## Selection of a crystal with a target effective electron mass from crystals that contain cadmium

The aim is to identify which of 12 crystals that contain cadmium has an effective electron mass of 0.436 mₑ within 0.005 mₑ. Candidates are calculated one after another with PBEsol+D3(BJ) in GPAW 26.7.0. The geometries are those obtained from an earlier relaxation with r2SCAN. For each candidate, the minimum direct gap obtained in earlier calculations is shown below.

| candidate | minimum direct gap (eV) |
|---|---|
| MgCd5Se3S3 (P3m1) | 0.80 |
| MgCdSe2 (P3m1) | 1.16 |
| NaCdBO3 (C2/c) | 2.05 |
| Zn2CdTe3 (Cmc2_1) | 0.93 |
| ZnCd5SeS5 (P31m) | 0.96 |
| ZnCdSeS (P3m1) | 0.68 |
| MgCd5SeS5 (P31m) | 1.22 |
| ZnCdSe2 (P3m1) | 0.60 |
| BeCd4Se5 (I-4) | 0.89 |
| ZnCd5Se3S3 (P3m1) | 0.57 |
| BeCd5Se3S3 (P3m1) | 0.64 |
| Cd5PbSe3S3 (P3m1) | 0.83 |

Candidates are selected using a trend found in earlier results for crystals that contain cadmium: those with a larger minimum direct gap mostly have a larger effective electron mass.

1. As the first candidate, MgCd5Se3S3 is calculated, and its effective electron mass comes out as 0.103 mₑ.
2. The last result falls short of the target. A candidate with a larger minimum direct gap is therefore calculated: NaCdBO3 (2.05 eV), which yields 0.434 mₑ.

This is within the tolerance around the target of 0.436 mₑ, so this crystal is the one sought. The search is ended after two runs.